## Pressure required for a target elastic constant C11 in ScS (rock salt)

At which pressure does the elastic constant C11 of ScS (rock salt) come to 299.77 GPa, within 4.00 GPa? Calculations with PBEsol in VASP are used to answer this. No runs can be made at settings other than 0, 2.5, 5 and 7.5 GPa.

The initial run is at 0 GPa. It gives 273.15 GPa. Starting from an extreme setting gave a value that is too low. That leaves settings on one side only, and the next run, with 2.5 GPa, gives 300.13 GPa. This meets the target: at 2.5 GPa, the result is 300.13 GPa, after two runs in total.